## Formation energy across crystals that contain copper: looking for a match

Question for this entry: which of the 11 crystals that contain copper reaches a formation energy of -1.55 eV/atom (within 0.07 eV/atom)? Each candidate gets its own PBE calculation in Quantum ESPRESSO.

Earlier calculations give the following mean nearest-neighbour distances for the candidates:

| candidate | structure | mean nearest-neighbour distance (Å) |
|---|---|---|
| LiCuSi2B2 | P-3m1 | 2.211 |
| Sc2Cu3Ru3C2 | Pmmm | 2.159 |
| MgCu2SiS4 | P-3m1 | 2.208 |
| InCuPd | P3m1 | 2.664 |
| AlInCu2O4 | C2/m | 1.909 |
| Ga3InCu4O8 | P-3m1 | 1.915 |
| BaSrCu2O4 | Amm2 | 2.068 |
| MgCuPCl | Pmm2 | 2.330 |
| In2CuSn | P4/mmm | 2.954 |
| CuSe | Cmcm | 2.378 |
| CuSbTe2 | R3m | 2.713 |

Earlier results for crystals that contain copper show that those with a larger mean nearest-neighbour distance mostly have a higher formation energy. I use this to choose the next candidate.

I started with Ga3InCu4O8 and got -1.22 eV/atom. Above target. Next candidate: AlInCu2O4, mean nearest-neighbour distance 1.909 Å, which is smaller. It gives -1.53 eV/atom. That matches -1.55 eV/atom within tolerance, so I have my crystal.